For 11 crystals that contain arsenic, the aim was to find one with a band gap of 0.6 eV, within 0.1 eV. The band gap was obtained one candidate at a time, with B3LYP in VASP 6.6.1. Structural relaxation had been carried out beforehand with PBE.

The following table lists the mean atomic mass of each candidate, as already known:

```json
[
  {"candidate": "In4Sb3As", "structure": "Cm", "mean atomic mass (u)": 112},
  {"candidate": "Al3SbAsP", "structure": "Imm2", "mean atomic mass (u)": 51},
  {"candidate": "Al3BAs4", "structure": "Pm", "mean atomic mass (u)": 49},
  {"candidate": "GaInSbAs", "structure": "P3m1", "mean atomic mass (u)": 95},
  {"candidate": "Al5As2P3", "structure": "I-4m2", "mean atomic mass (u)": 38},
  {"candidate": "InAs", "structure": "zinc blende", "mean atomic mass (u)": 95},
  {"candidate": "In8Sb3As3P2", "structure": "P3m1", "mean atomic mass (u)": 98},
  {"candidate": "GaIn3As4", "structure": "P-43m", "mean atomic mass (u)": 89},
  {"candidate": "Ga3SbAsP", "structure": "Imm2", "mean atomic mass (u)": 73},
  {"candidate": "Al4B4Sb5As3", "structure": "P3m1", "mean atomic mass (u)": 62},
  {"candidate": "Ga4Sb3As", "structure": "Cm", "mean atomic mass (u)": 90}
]
```

Among crystals that contain arsenic, earlier results indicate that the band gap is mostly smaller where the mean atomic mass is higher. This served as a guide in the search. The first candidate taken was Al3BAs4, and its band gap came out as 1.8 eV. Too high a result was obtained, and the next candidate, GaIn3As4, was picked for its higher mean atomic mass of 89 u. Its result is 0.6 eV. The tolerance is met, so this is the crystal that was being looked for.